This search looks for a crystal among 14 crystals of space group P4/mmm that contain palladium whose maximum atomic spin moment comes to 3.482 μB, to within 0.060 μB. Each is calculated in turn with PBE in the unnamed plane-wave code.

For each candidate, volume per atom is already known from earlier calculations:

```
candidate  volume per atom (Å³)
Mn2NiPd                    13.3
FePd3                      14.7
EuPd2As2                   19.9
FePd                       13.9
FeCoPd2                    13.6
Mn2PdIr                    14.1
Ni3Pd                      12.1
Fe5Co2Pd3                  13.0
Fe2CoPd                    12.7
CoNi6Pd                    11.5
Fe5Pd3Rh2                  13.7
V3Hg8Pd                    20.1
Fe4Co3Pd                   12.2
Fe7Co4Pd3                  12.6
```

Earlier results on crystals of space group P4/mmm that contain palladium show a trend: where volume per atom is larger, maximum atomic spin moment is mostly larger. Candidates are chosen with this in mind. Run 1, EuPd2As2: 6.743 μB. Result too high. Next candidate Mn2NiPd, volume per atom 13.3 Å³, smaller than before. Result 3.454 μB. That matches the target of 3.482 μB, so this crystal is the answer. Search closed after two runs.